From a set of 11 crystals that contain magnesium, a crystal with a band gap of 1.60 eV is sought, with a tolerance of 0.06 eV. The band gap is computed for one candidate at a time using LDA in SIESTA. For all candidates, the mean nearest-neighbour distance has already been calculated. The values are collected below.

```
candidate            mean nearest-neighbour distance (Å)
Mg2Sc2Te2S3 (P-3m1)                                 2.53
Mg2AsI (R3m)                                        2.60
Cs2Mg5Sn3 (I4/mmm)                                  3.09
MgZnBr4 (C2/m)                                      2.61
MgHgS2 (P6_3mc)                                     2.47
Mg4GaCuO6 (P2/m)                                    2.02
MgZn6O7 (C2/m)                                      2.10
MgPd (CsCl type)                                    2.69
MgSc (CsCl type)                                    3.04
MgHgSe2 (P-4m2)                                     2.58
LiMg2Pt (P6_3/mmc)                                  2.61
```

For crystals that contain magnesium, previous results indicate that the band gap is mostly smaller where the mean nearest-neighbour distance is larger. The next candidate is chosen on this basis.

The first calculation is carried out for Mg2Sc2Te2S3 and yields a band gap of 1.45 eV.

This is too low, so a crystal with a smaller mean nearest-neighbour distance is chosen next: MgHgS2, with a mean nearest-neighbour distance of 2.47 Å. It gives 0.86 eV.

Against the expected trend, MgHgS2 lies further from the target than before. The mean nearest-neighbour distance evidently does not determine the result alone, and the search proceeds. Being below the target, this result points to a crystal with a smaller mean nearest-neighbour distance. MgZn6O7, whose mean nearest-neighbour distance is 2.10 Å, gives 1.59 eV.

The value agrees with the target of 1.60 eV within the tolerance, so this crystal is the one being looked for.